For Co2Ni2SiGe3 (Pm), the density depends on the biaxial strain in the (001) plane. Using SevenNet-l3i5 in SevenNet 0.13.0, we search for the biaxial strain in the (001) plane that gives 7.60 g/cm³, within 0.01 g/cm³. Consider only -0.8, 0, +0.8 and +1.6 %, since runs at any other setting are not possible here.

We begin at 0 % and obtain 7.66 g/cm³.

The value so far is too high. Since stretching a crystal usually lowers its density, the next setting is +1.6 %. It gives 7.60 g/cm³. This meets the target of 7.60 g/cm³ within the tolerance. The search ends after two runs.